# Tuning the mean nearest-neighbour distance of LaCuO2 (R-3m) by biaxial strain in the (0001) plane

Using VASP with SCAN+rVV10, runs at several values of the biaxial strain in the (0001) plane are made until the mean nearest-neighbour distance of LaCuO2 (R-3m) is within 0.0005 Å of 1.9505 Å. Runs are available only at the following settings: -2.4, -1.2, 0, +1.2 and +2.4 %.

Starting at 0 %, the calculation gives 1.9553 Å. So far the result is too high. It is known that stretching a crystal usually moves its atoms apart, which points the search toward -2.4 %. That run gives 1.9503 Å. This result is close enough to the target of 1.9505 Å, and the search stops after two runs. To hit 1.9505 Å exactly, interpolation between the runs gives a setting of about -2.30 %.